Using PBE+D3(BJ) in VASP, the minimum direct gap is calculated for candidates from 13 crystals that contain tin in turn until one lies within 0.07 eV of 2.36 eV. The table lists the formation energy of each candidate, taken from earlier calculations.

| candidate | formation energy (eV/atom) |
|---|---|
| SrCa2SnF8 (P4mm) | −3.34 |
| MgSnO2 (Cm) | −1.91 |
| Mg2CdSn5O8 (Pm) | −1.54 |
| ZrSn3S8 (P2/m) | −0.78 |
| Sn4SeS7 (Cm) | −0.51 |
| TiSn3Se3S5 (P3m1) | −0.64 |
| Sn4Se5S3 (Pm) | −0.42 |
| Hf3SnS8 (P2/m) | −1.38 |
| SnO (Cmc2_1) | −1.24 |
| MgSn3O4 (Amm2) | −1.60 |
| Sn2SeS3 (P2_1/m) | −0.48 |
| SnPbP2 (R3m) | 0.13 |
| PtSn2Se2S4 (C2/m) | −0.48 |

The candidates are crystals that contain tin. For such crystals that contain tin, earlier results link a higher formation energy with a smaller minimum direct gap in most cases. The choice relies on this link. Starting with Sn4SeS7, the result is 1.12 eV. Since the value is below the target, a crystal with a lower formation energy is chosen next. This is MgSn3O4 (−1.60 eV/atom), which gives 2.02 eV. Joining the two most recent results by a straight line indicates a formation energy of about −2.01 eV/atom. Among those left, MgSnO2 (−1.91 eV/atom) lies nearest and gives 2.39 eV. The value falls inside the tolerance. This is the crystal the search was for.